# ZrTi3O8 (P1): finding the biaxial strain in the (001) plane that gives the wanted strain normal to the plane

Here we look for a biaxial strain in the (001) plane that brings the strain normal to the plane of ZrTi3O8 (P1) to -0.702 %. The tolerance is 0.090 %. The runs use PBE in VASP. Only a fixed set of settings can be run: -1, -0.5, +0.5 and +1 %.

The first run, at -1 %, gives 1.131 %.

The last value was too high. Since a crystal that is stretched in a plane usually gets thinner across it, the right move is toward +0.5 %. The result there is -0.519 %.

We moved in the right direction but fell short. So we go on to +1 %. It gives -0.988 %.

So no setting hits the target. The target, -0.702 %, falls between the results for +0.5 % and +1 %, two neighbouring settings, but both miss by more than the tolerance. The best we have is +0.5 %, which gives -0.519 %. A straight line between the two results would reach the target near +0.70 %.